### Matching a required formation energy within a set of crystals of space group Pmm2

Calculations with PBE in the unnamed code are used to find, among 13 crystals of space group Pmm2, one whose formation energy equals -2.7391 eV/atom within 0.1000 eV/atom. One candidate is calculated at a time.

Earlier calculations give the following values of mean nearest-neighbour distance for the candidates.

| candidate | mean nearest-neighbour distance (Å) |
|---|---|
| CoNiSi2 | 2.355 |
| Ga2In2AsP3 | 2.465 |
| ScHf2V | 2.987 |
| WMoO6 | 1.816 |
| KLaTi2O6 | 2.060 |
| ZnCd3S4 | 2.463 |
| VSn11O24 | 2.004 |
| MnFe2Ni7Pt2 | 2.522 |
| MnFeCo2Ni4 | 2.485 |
| Ti2TaCo8Ni | 2.542 |
| Ba2TiSnO6 | 2.147 |
| Sr2TiSnO6 | 2.104 |
| SrCaNb2O6 | 2.149 |

The search draws on a tendency seen in earlier results for crystals of space group Pmm2, where those with a larger mean nearest-neighbour distance mostly also have a higher formation energy.

The first calculation, for Ba2TiSnO6, yields -2.6329 eV/atom. As the result exceeds the target, the next candidate should have a smaller mean nearest-neighbour distance. Sr2TiSnO6, with 2.104 Å, yields -2.6393 eV/atom. With this result the target of -2.7391 eV/atom is met within the tolerance, and this crystal is therefore the answer.